Which of 10 tantalum-doped crystals has a maximum gap near the Fermi level of 0.700 eV, within 0.100 eV? To find out, I calculated the maximum gap near the Fermi level for one candidate at a time. I used r2SCAN+rVV10 in the unnamed code. We begin with known values. The following table gives the distance to the site's neighbours of each candidate from earlier calculations.

| candidate | crystal structure | defect | mean distance to neighbours (Å) |
|---|---|---|---|
| Cu2ZnSnS4 | I-4 | Ta-doped, cell of 32 atoms | 2.34 |
| CaMo2PbO8 | I-4 | Ta-doped, cell of 24 atoms | 1.87 |
| InGaZnO4 | R3m | Ta-doped, cell of 28 atoms | 2.03 |
| VFeBi | half-Heusler | Ta-doped, cell of 24 atoms | 2.57 |
| CaF2 | fluorite | Ta-doped, cell of 24 atoms | 2.29 |
| InP | wurtzite | Ta-doped, cell of 36 atoms | 2.45 |
| InSe | R3m | Ta-doped, cell of 28 atoms | 2.58 |
| W2TeSe3 | Imm2 | Ta-doped, cell of 24 atoms | 2.57 |
| Si3PbC4 | P3m1 | Ta-doped, cell of 32 atoms | 2.05 |
| Sr3V2O8 | R-3m | Ta-doped, cell of 26 atoms | 1.83 |

Earlier results for tantalum-doped crystals show a trend. Those with a larger distance to the site's neighbours mostly have a smaller maximum gap near the Fermi level. We use this to guide the choice.

The first crystal to be calculated is Ta-doped CaMo2PbO8. It gives 2.164 eV. Since the value is too high, the search moves to a larger distance to the site's neighbours. The next candidate is Ta-doped Si3PbC4, with 2.05 Å. It gives 1.049 eV. The value lies above the target. A crystal with a larger distance to the site's neighbours is therefore next. This is Ta-doped Cu2ZnSnS4, at 2.34 Å. The result is 0.746 eV. This crystal meets the target. No further candidates need to be checked.